Calculations with LDA in GPAW, done for one candidate at a time, are used to find which of 10 crystals that contain bismuth has a minimum direct gap of 2.325 eV, within 0.080 eV.

Known values of mean atomic mass for all candidates:

| candidate | structure | mean atomic mass (u) |
|---|---|---|
| GaBiO3 | P6_3/mmc | 65.3 |
| ZnAlBiS4 | I-4 | 61.4 |
| NaBiSe2 | R-3m | 97.5 |
| BaLiBi | P-6m2 | 117.8 |
| Ba2TaBiO6 | Fm-3m | 76.1 |
| LaScAlBiO6 | R3 | 51.6 |
| Al2GaBiAs2 | I-4m2 | 80.4 |
| HfPbBi2O6 | R3 | 90.0 |
| BiTeCl | P6_3mc | 124.0 |
| B3BiAs2 | P3m1 | 65.2 |

Among crystals that contain bismuth, a higher mean atomic mass has mostly gone with a smaller minimum direct gap in earlier results, and the search uses this as a guide.

Starting with BiTeCl, the calculation gives 0.969 eV. The next candidate, HfPbBi2O6, has a lower mean atomic mass (90.0 u), as the last result was too low. It gives 2.273 eV. This is the crystal that was looked for, and the search ends here.